Calculations with PBE in VASP 6.6.1, made one candidate at a time, are used to find which of 12 phosphorus-doped crystals reaches a substitution energy of −0.845 eV, within 0.200 eV. The change in volume per atom of every candidate is known from earlier calculations and is listed here.

| candidate | crystal structure | defect | change in volume (%) |
|---|---|---|---|
| MoSiC2 | P-4m2 | P-doped, cell of 32 atoms | −2.047 |
| MgZn5O6 | P3m1 | P-doped, cell of 36 atoms | 3.184 |
| SiO2 | C2 | P-doped, cell of 24 atoms | 1.159 |
| SrNb2PbO6 | P4/mmm | P-doped, cell of 30 atoms | 3.915 |
| Si2SnC3 | Imm2 | P-doped, cell of 30 atoms | 3.521 |
| Cd5Te4Se | Cm | P-doped, cell of 30 atoms | −2.341 |
| Ca2ZrHfS6 | R3 | P-doped, cell of 30 atoms | 0.621 |
| Zn2TeSe | P3m1 | P-doped, cell of 36 atoms | −0.873 |
| MgZnO2 | R-3m | P-doped, cell of 32 atoms | 5.789 |
| LiO | P6_3/mmc | P-doped, cell of 32 atoms | 7.754 |
| PtIrO4 | P-42_1m | P-doped, cell of 24 atoms | 4.266 |
| Cd2SnO4 | Imma | P-doped, cell of 28 atoms | 3.409 |

Previous results for phosphorus-doped crystals suggest a useful rule: where the change in volume per atom is larger, the substitution energy is mostly higher too. The search makes use of this.

The first candidate is P-doped PtIrO4, with a substitution energy of 1.694 eV. Too high, so we turn to a smaller change in volume per atom, choosing P-doped Ca2ZrHfS6 (0.621 %), which gives 2.595 eV. The result for P-doped Ca2ZrHfS6 is further from the target than before, against the rule of thumb, which means the change in volume per atom does not tell the whole story. The search goes on regardless. Since the value is above the target, a crystal with a smaller change in volume per atom comes next. P-doped MoSiC2, whose change in volume per atom is −2.047 %, yields −0.725 eV. With that result, the search has found its crystal, after three runs.